The lattice parameter a of HfTaSe2S2 (single layer) depends on the share of Se replaced by Te, and PBEsol runs in CP2K 2026.2 are used to find where it reaches 3.513 Å, within 0.004 Å. Calculations can be performed at 0, 25, 50, 75 and 100 % only.

The initial run is made at 0 % and gives 3.505 Å. Only settings on one side of the first run remain, since that run sat at the end of the range and fell below the target. Running 25 % gives 3.525 Å. Between 0 % and 25 % the result passes the target of 3.513 Å, but both values stay outside the tolerance and no further setting is available. The best result is 3.505 Å, at 0 %. A straight line through the two results reaches the target at about 10 %.